The question is at which pressure the change in volume per atom of Se2C (P4_2/mnm) reaches -28.53 %, within 0.90 %. Calculations with HSE06+D3 in VASP 6.6.1 answer it. Runs are available only at 1, 2, 3 and 4 GPa.

Starting at 2 GPa, the calculation gives -25.89 %.
The value exceeds the target. With only one run the direction is unclear. At 1 GPa, the second run gives -18.29 %.
The value moved away from the target. So the next run is at 4 GPa, in the other direction. It gives -34.04 %.
A linear estimate from the last two runs puts the target near 3.0 GPa. The closest setting is 3 GPa, which gives -30.60 %.
The settings 2 GPa and 3 GPa are neighbours. The target of -28.53 % lies between their results. Neither result is within the tolerance. The closer one is 3 GPa, with -30.60 %. A straight line between the two results reaches the target at about 2.6 GPa.